We ask which of 11 crystals of space group R3 has a band gap of 1.757 eV, within 0.200 eV. We compute the band gap for one candidate at a time with PBE in GPAW. Structural relaxation preceded these calculations and used PBEsol.

The table below lists the known mean atomic mass of each candidate.

| candidate | mean atomic mass (u) |
|---|---|
| Na2HfMoO6 | 42 |
| LiHf2InO6 | 57 |
| TiFe2BiO6 | 46 |
| Ti3InO6 | 35 |
| Sc2SnPbO6 | 51 |
| Zn2SiSnO6 | 37 |
| Li2ZrWO6 | 38 |
| Mg2SiSnO6 | 29 |
| Mg2GeSnO6 | 34 |
| YAl3O6 | 27 |
| Sc3AlO6 | 26 |

Among crystals of space group R3, those with a higher mean atomic mass mostly have a smaller band gap, according to earlier results. The search uses this trend. The search begins with Zn2SiSnO6. Its band gap is 2.406 eV. This exceeds the target. The next candidate has a higher mean atomic mass. We choose Na2HfMoO6, with 42 u, which yields 1.842 eV. The target, 1.757 eV, is thus met by this crystal. In total the search took two runs.